Among 13 crystals of space group P-4m2, one with a Debye temperature of 700 K to within 10 K is sought. Each candidate in turn is calculated with PBEsol in the unnamed code.

Previous calculations provide the volume per atom for all candidates.

```
candidate,volume per atom (Å³)
NbAl2W5,15.438
In3AsP2,26.282
Al3CuP2Te2,23.438
Ge3Sn,25.686
TiAlN2,11.255
TaPt2Mo5,15.512
MgCdO2,13.862
Al3CuP2Se2,20.856
ZrTiCo2P2,14.031
GaIn3Sb2As2,29.864
Al3CuP2S2,19.235
Sc3AgAs2Se2,26.999
GeSn2C,21.648
```

Since earlier results for crystals of space group P-4m2 mostly pair a larger volume per atom with a lower Debye temperature, the candidates are chosen accordingly. The calculation for the first candidate, NbAl2W5, yields 418 K. To raise the value, a crystal with a smaller volume per atom is needed. TiAlN2, with 11.255 Å³, gives 698 K. This crystal meets the target, and the search ends after two runs.